# Finding a prescribed minimum direct gap within crystals that contain lithium

Among 11 crystals that contain lithium, we seek one with a minimum direct gap of 4.18 eV (within 0.10 eV). Candidates are calculated singly, with PBE in VASP, until one meets this. For each candidate we already know the mean atomic mass, as listed below.

| candidate | mean atomic mass (u) |
|---|---|
| LiNbO3 (cubic perovskite) | 30 |
| LiMg6InO8 (P4/mmm) | 25 |
| Li2PdSe2 (Immm) | 56 |
| LiTeH (Pmc2_1) | 45 |
| Li2NbSbO6 (P4/mmm) | 32 |
| LiTaO3 (Amm2) | 47 |
| LiSbSe2 (R-3m) | 72 |
| Li2NbOF5 (P3_1) | 24 |
| Na3Li2Cl5 (C2/m) | 26 |
| Li3NbS4 (P-43m) | 30 |
| LiGaO2 (Cmmm) | 27 |

Since earlier results for crystals that contain lithium show the minimum direct gap mostly to be smaller when the mean atomic mass is higher, the candidates are chosen with this in mind.

First, Li2NbSbO6 is calculated, giving 1.79 eV. Since the value falls short of the target, the next candidate should have a lower mean atomic mass. This is Li2NbOF5, at 24 u, which yields 4.25 eV. The result fits the target, so this is the crystal in question. In all, two runs were made.